We now use VASP and PBEsol to find out at what pressure the minimum direct gap of Rb2AgPO4 (P2_1/m) comes to 2.342 eV, allowing a tolerance of 0.020 eV. You cannot pick any setting you like, though. A run can be carried out at 0, 3, 6 and 9 GPa only.

At 9 GPa, the first run comes out at 2.594 eV.
Our first run sat at one end of the range of settings, and the value it gave was too high. The only way forward is towards the other end, so we try 6 GPa next and obtain 2.474 eV.
A linear estimate from the last two runs points to about 2.7 GPa. The nearest setting we can use is 3 GPa, and it gives 2.335 eV.
This is near enough to 2.342 eV, so we stop after three runs.